Which of the crystals that contain sulfur has the wanted band gap?

Using LDA+SOC calculations in GPAW 26.7.0, one crystal at a time, we look among 14 crystals that contain sulfur for a band gap of 2.245 eV, within 0.080 eV. The calculations were done on structures relaxed beforehand with a separate method, r2SCAN.

Each candidate is listed below together with its mean atomic mass, which is known beforehand.

```json
[
  {"candidate": "Ba2TiSnS6", "structure": "P4mm", "mean atomic mass (u)": 63.4},
  {"candidate": "Cd3TeSeS", "structure": "P3m1", "mean atomic mass (u)": 96.0},
  {"candidate": "Ge3TeSeS", "structure": "P3m1", "mean atomic mass (u)": 76.1},
  {"candidate": "AlGaCu2Se2S2", "structure": "C2", "mean atomic mass (u)": 55.7},
  {"candidate": "Al2Cu2TeS3", "structure": "C2", "mean atomic mass (u)": 50.6},
  {"candidate": "Na3BSeS2", "structure": "C2/c", "mean atomic mass (u)": 31.8},
  {"candidate": "Ag2S", "structure": "P4_32_12", "mean atomic mass (u)": 82.6},
  {"candidate": "ZnCuAgSnS4", "structure": "I-4", "mean atomic mass (u)": 60.5},
  {"candidate": "Na6B2Se5S", "structure": "P1", "mean atomic mass (u)": 41.9},
  {"candidate": "Cu2S", "structure": "P4_32_12", "mean atomic mass (u)": 53.1},
  {"candidate": "Ga2CuAuS4", "structure": "I-4", "mean atomic mass (u)": 66.0},
  {"candidate": "Zn3TeSeS", "structure": "P3m1", "mean atomic mass (u)": 72.5},
  {"candidate": "Na3BSe2S", "structure": "Cc", "mean atomic mass (u)": 38.5},
  {"candidate": "ZnCd3S4", "structure": "P3m1", "mean atomic mass (u)": 66.4}
]
```

Earlier results for crystals that contain sulfur show that mean atomic mass and band gap mostly move in opposite directions, so that a higher mean atomic mass tends to go with a smaller value of band gap. We use this to guide the choice among the candidates.

We start with Cd3TeSeS, for which the calculation gives 0.000 eV.

The value lies below the target, so the next candidate should have a lower mean atomic mass. We take Al2Cu2TeS3, with 50.6 u, and obtain 1.131 eV.

Since the result is too low, we choose Na3BSeS2, whose mean atomic mass of 31.8 u is lower. The calculation gives 2.216 eV.

The result meets the condition, so this is the crystal sought, found after three runs.